Which of the 11 crystals that contain tellurium has an effective hole mass within 0.02 mₑ of 0.08 mₑ? I calculated the candidates in turn with optB88-vdW, using VASP 6.6.1.

The table below gives the minimum direct gap of the candidates, taken from earlier calculations.

```
candidate	minimum direct gap (eV)
GeBi3SbTe7 (P3m1)	0.38
GeSb2Te4 (R-3m)	0.34
GeBi2Te4 (R3m)	0.41
K3NaTe2O8 (P-3m1)	2.37
Zn4TeSe3 (P-43m)	0.86
AlInCu2Te4 (I-4)	0.41
GeBi2Te4 (R-3m)	0.59
Mg4TeSe3 (P-43m)	2.13
AlSiTe (R-3m)	1.14
ZnBeTe2 (Pmc2_1)	1.84
Al2TeSe (R3m)	1.16
```

As a guide, earlier results for crystals that contain tellurium suggest that a larger minimum direct gap usually goes with a larger effective hole mass, and candidates are chosen on that basis.

Starting with Al2TeSe, the result is 0.35 mₑ. The value is too high. Moving to a smaller minimum direct gap, the next candidate was Zn4TeSe3, with 0.86 eV, and it gave 0.18 mₑ. Draw a straight line through the last two points. It reaches the target at a minimum direct gap of roughly 0.68 eV. GeBi2Te4 (R-3m), at 0.59 eV, is the closest match left. It gives 0.12 mₑ. That is too high, so the next candidate should have a smaller minimum direct gap: GeBi2Te4 (R3m), at 0.41 eV. It gave 0.36 mₑ. The rule of thumb failed for GeBi2Te4 (R3m), whose result lies further from the target. Clearly the minimum direct gap is not the only influence. Since the result is above the target, I chose a crystal with a smaller minimum direct gap, namely GeSb2Te4 (0.34 eV), which gave 0.07 mₑ. This crystal is accordingly the one that was being looked for, and no further candidates need to be examined.